Using CHGNet 0.3.0 in the chgnet package, we vary the biaxial strain in the (0001) plane for Ti4CN3 (R-3m) until its mean nearest-neighbour distance comes to 2.1152 Å, within 0.0020 Å. The set of possible settings is limited to -3, -1.5, 0, +1.5 and +3 %.

We start at 0 % and obtain 2.1247 Å. The current result is too high. We know that stretching a crystal usually moves its atoms apart, so we move to -1.5 %, and the value there is 2.1150 Å.

This meets the target of 2.1152 Å within the tolerance, so no further runs are needed. In total the search took two runs. If we interpolate between the runs, 2.1152 Å itself corresponds to about -1.47 %.